**How the lattice parameter a of Zn2SeS (P3m1) depends on share of Zn replaced by Li: status of the search**

For Zn2SeS (P3m1), I want to know at which share of Zn replaced by Li the lattice parameter a equals 3.9274 Å to within 0.0030 Å. I run VASP with PBE at a series of settings to find out. I have set up calculations at 0, 5.56, 12.5 and 25 % only. Settings between these values are not possible.

At 12.5 % I get 3.9226 Å. The value is too low so far. With only one point the direction is unknown, so next I calculated at 0 % and got 3.9496 Å. The runs at 0 % and 12.5 % lie on either side of the target. At 5.56 %, between the two, I get 3.9356 Å. The search stops here without success. Between the neighbouring settings 5.56 % and 12.5 %, the result passes the target of 3.9274 Å, but neither of them comes within the tolerance. Of the two, 12.5 % is closer, giving 3.9226 Å. Linear interpolation between their results puts the target at about 9.9 %.